This page tracks a search through 9 crystals that contain gallium for an effective hole mass of 0.80 mₑ within 0.01 mₑ, with each candidate calculated separately in VASP at the r2SCAN+D3(BJ) level. The table below collects the band gap for every candidate, taken from earlier calculations.

| candidate | structure | band gap (eV) |
|---|---|---|
| GaTe | C2/m | 1.294 |
| Al7GaTe3Se3S2 | Pm | 1.344 |
| GaIn3Se3S | Pm | 0.960 |
| Al3Ga2As5 | I-4m2 | 1.649 |
| Ga2SeS | Imm2 | 1.736 |
| GaInS3 | Cmc2_1 | 2.287 |
| GaIn3Se3S | Cm | 0.950 |
| Ga5In3Se6S2 | P3m1 | 1.220 |
| GaInS2 | P6_3mc | 1.501 |

Earlier results for crystals that contain gallium show that those with a larger band gap mostly have a larger effective hole mass, and this guides which candidate to try next. The search begins with Ga2SeS, at 0.41 mₑ. Below target. A candidate with a larger band gap is taken: GaInS3, band gap = 2.287 eV, giving 0.80 mₑ. Since the result agrees with the target value, 0.80 mₑ, within the tolerance, this is the crystal we wanted.